The aim is to find, among 10 crystals that contain lutetium, one with a mean nearest-neighbour distance of 1.58 Å to within 0.04 Å. Each candidate was calculated in turn with PBE+D3(BJ) in CP2K 2026.2.

The candidates with their known mean atomic mass:

```
candidate	structure	mean atomic mass (u)
NaLuBiI	P4/mmm	133
Lu2MgS4	spinel	72
LuAgPF	R3m	83
Lu2SeS	P4/mmm	115
Lu4MgHgS8	F-43m	84
Lu2AlGaO6	C2/m	54
LuS	rock salt	104
CsLuC2O6	C2/c	43
LuAgNF	R3m	79
RbLuSe2	R-3m	105
```

The choice is guided by earlier results for crystals that contain lutetium: in these, a higher mean atomic mass usually comes with a larger mean nearest-neighbour distance.

Starting with Lu2SeS, we obtain 2.73 Å. The value is too high, so the next candidate, CsLuC2O6, has a lower mean atomic mass (43 u). It yields 1.56 Å. This crystal matches the target of 1.58 Å, and the search stops.